For VGaO4 (Cmmm), the aim is a lattice parameter a of 6.21 Å, within 0.01 Å. The question is what pressure gets there, and PBEsol calculations in Quantum ESPRESSO answer it. Not every setting is open to calculation. Runs can be carried out at 0, 5, 10 and 15 GPa only.

A first calculation is made at 0 GPa. It returns 6.29 Å. It is well established that pressure usually shortens the lattice parameters. Given that the current value is too high, 5 GPa is the natural next choice, and it yields 6.25 Å. By a linear estimate from the last two runs, the target lies near 10.0 GPa. The run at 10 GPa, the nearest setting available, gives 6.21 Å. Close enough: the search is complete.